Which of 13 films with (10-10) faces has an electron affinity of 3.0 eV, within 0.1 eV? The electron affinity is calculated with HSE06@PBE in GPAW, one candidate at a time. All structures had been relaxed with r2SCAN before these calculations.

Earlier calculations provide the following band gap for the candidates.

```
candidate         crystal structure              film  band gap (eV)
MgTe(10-10)                wurtzite             7.9 Å          3.297
AlGaInAs3(10-10)             P6_3mc             3.5 Å          2.302
Al2GaB3N6(10-10)               P31m            12.8 Å          3.732
ZnTe(10-10)                  P6_3mc             3.7 Å          2.756
Ga6SbAs5(10-10)                P31m            12.1 Å          1.585
SiSn(10-10)                wurtzite  11.0 Å, H-capped          1.342
CdSe(10-10)                wurtzite            11.2 Å          1.900
MgO(10-10)                 wurtzite            14.3 Å          4.530
ZnS(10-10)                 wurtzite             6.6 Å          3.548
KAgBr2(10-10)                 P-3m1            11.0 Å          3.416
Mg3Se2S(10-10)                P-3m1             9.8 Å          1.618
CdPbSe2(10-10)               P6_3mc             3.7 Å          1.882
MgCd5SeS5(10-10)               P31m            18.6 Å          2.509
```

In earlier results for films with (10-10) faces, the band gap and the electron affinity mostly move in opposite directions: a larger band gap comes with a smaller electron affinity. The search uses this.

Ga6SbAs5(10-10) is calculated first and gives an electron affinity of 3.6 eV. This is too high, so a crystal with a larger band gap is next: MgCd5SeS5(10-10), with 2.509 eV. It gives 4.2 eV. The result for MgCd5SeS5(10-10) moved away from the target, against the rule of thumb. The band gap is evidently not all that counts. The search continues. To bring the value down, a candidate with a larger band gap is taken: MgO(10-10), at 4.530 eV. The result is 2.2 eV. Joining the last two results by a straight line gives a band gap of about 3.722 eV for the target. Al2GaB3N6(10-10), whose band gap is 3.732 eV, is the nearest remaining choice and gives 2.1 eV. Al2GaB3N6(10-10) does not follow the expected trend, since its result lies further from the target. The band gap is not the only influence. The search is continued. To raise the value, a candidate with a smaller band gap is taken: ZnTe(10-10), at 2.756 eV. The result is 3.2 eV. By a linear estimate from the last two results, the target corresponds to a band gap near 2.933 eV. MgTe(10-10), with 3.297 eV, is the closest remaining candidate and gives 3.0 eV. This crystal fulfils the condition. The search ends after six runs.